The goal is a band gap of 5.296 eV for Li2Si2O5 (Ccc2), give or take 0.006 eV. The question is what biaxial strain in the (001) plane gets there. We use PBEsol calculations in GPAW to find out. Runs were possible at a fixed set of settings only. These were 0, +1, +2 and +3 %.

At 0 %, the calculation gives 5.370 eV. With +2 %, the value is 5.299 eV. This setting comes next because the first run, at one end of the range, gave a value that was too high. Only one side was left to try. The target is reached, and the search ends after two runs.